Step by step: screening crystals that contain aluminium for their Young's modulus

Using PET-OMat-S in UPET 0.3.1, we calculate the Young's modulus of one candidate at a time, looking among 12 crystals that contain aluminium for one that gives 246.1 GPa within 6.0 GPa.

From earlier calculations, we already know the volume per atom of each candidate. They are listed here.

| candidate | structure | volume per atom (Å³) |
|---|---|---|
| TiAl6Ni | C2/m | 15.0 |
| MgMn6Al2GaAs3 | P-6m2 | 14.4 |
| MnAlCoSi | F-43m | 11.2 |
| Al4CoNiRh2 | P4/mmm | 12.8 |
| TiTa2Al9 | Fmmm | 15.9 |
| Al2Se3 | R-3c | 21.1 |
| Al2GaIn2N5 | Imm2 | 12.8 |
| Al2Ga3In3P8 | P3m1 | 22.9 |
| TiAl6Mo | C2/m | 15.4 |
| Al4CoRh2Ru | P4mm | 13.1 |
| AlGa2SbP2 | P3m1 | 23.6 |
| Al4AuPd | Cccm | 17.0 |

A useful pattern from earlier results: among crystals that contain aluminium, a larger volume per atom mostly comes with a lower Young's modulus. We will use this as a guide.

The first candidate is AlGa2SbP2, and its Young's modulus comes out as 92.0 GPa.

Too low. The next candidate should have a smaller volume per atom, so we take MgMn6Al2GaAs3, at 14.4 Å³, and get 174.4 GPa.

Since the value falls short, we look for a smaller volume per atom. MnAlCoSi has 11.2 Å³, and its result is 248.7 GPa.

This lies within the tolerance, so the search ends with this crystal.